Calculations with Tersoff in LAMMPS are used to identify the biaxial strain in the (001) plane that brings the density of SiC (Amm2) to 3.01 g/cm³, within 0.01 g/cm³. For this purpose, computations are limited to the values 0, +1, +2 and +3 %.

The starting point is +3 %, which gives 2.97 g/cm³.
It is known that stretching a crystal usually lowers its density. As the value at this stage is too low, the search proceeds to +2 %, which gives 3.01 g/cm³.
This value lies within the tolerance, and the search concludes.